Target: a band gap of 3.850 eV for Mg3ZnO4 (R-3m), within 0.006 eV. The setting to vary is the strain along [0001] under uniaxial stress. All runs use r2SCAN in VASP. Before these calculations, the structures had been relaxed with PBE. The search is limited to -0.5, 0, +0.5 and +1 %. Runs cannot be made at any other setting.

First run: at +0.5 %, the value is 3.778 eV. Too low so far. To find the direction, the next run is at +1 %. The result is 3.738 eV. A linear estimate from the last two runs points to about -0.40 %. The closest setting that can be used is -0.5 %. The result there is 3.851 eV. The target is met. The search ends here, after three runs.

Below is the full list of runs. The rows follow the order of the calculations.

| strain (%) | band gap (eV) |
|---|---|
| 0.5 | 3.778 |
| 1 | 3.738 |
| -0.5 | 3.851 |